The strain along [001] under uniaxial stress is sought at which Li2O (antifluorite) has a mean nearest-neighbour distance of 1.9950 Å within 0.0010 Å. Each run is an HSE06 calculation in the unnamed code. Runs can be performed at 0, +1.5, +3 and +4.5 % and at no other setting.

At 0 %, the first result is 1.9775 Å. With the value too low and given that stretching a crystal usually moves its atoms apart, the next run uses +1.5 %. It gives 1.9858 Å.

The last two runs, joined by a straight line, reach the target at about +3.2 %. The run at +3 %, the nearest setting, yields 1.9945 Å. The result is within the tolerance, so the search stops here, after three runs.